Pressure and the mean nearest-neighbour distance of BaPbSO2 (P4/mmm)

We search for the pressure that brings the mean nearest-neighbour distance of BaPbSO2 (P4/mmm) to 2.469 Å within 0.002 Å, using PET-OMat-S in UPET. The setup permits calculations at 0, 1.5, 3 and 4.5 GPa and at no other settings.

At 0 GPa, the first run yields 2.485 Å. The current result is too high, and pressure usually brings the atoms closer together. The search therefore tries 1.5 GPa next and obtains 2.469 Å. That meets the target of 2.469 Å within the tolerance, and the search stops.